# On the Debye temperature of crystals that contain aluminium and the search for a target value

The aim is to find, among 15 crystals that contain aluminium, a crystal whose Debye temperature equals 933 K to within 30 K. Candidates are evaluated successively by PET-MAD-S 1.6 calculations with UPET. The table below lists the previously known mean atomic mass of each candidate.

```
candidate             mean atomic mass (u)
Al3In3Sb2AsP3 (Amm2)                    70
Mg10Al3Cd (Cm)                          31
AlInBiAs (P3m1)                        106
Al2GaSb2P (Cm)                          66
ZrAlPd (Imma)                           75
Al2InBAs4 (P3m1)                        60
Sc6AlInN8 (Cm)                          33
Sc4AlN5 (I4/m)                          28
Al2InBi2As (Cm)                        110
V5Al (Cmmm)                             47
TaAlC2 (R-3m)                           58
Al4Bi2SbP (I-42m)                       85
Al4GaN5 (R-3m)                          25
GaAl3N4 (Pm)                            26
ScAlGa2S6 (R3)                          40
```

Within crystals that contain aluminium, a higher mean atomic mass has mostly been found together with a lower Debye temperature in previous results, and this observation informs which candidate is examined next.

The first candidate is Al2InBAs4, with a calculated Debye temperature of 349 K. The value lies below the target. The next candidate, Al4GaN5, has a lower mean atomic mass of 25 u and gives 1005 K. From a straight line through the last two results, a mean atomic mass of about 29 u is expected to meet the target. The remaining candidate nearest to this is Sc4AlN5, at 28 u, giving 926 K. With this result, the desired crystal has been found after three runs in total.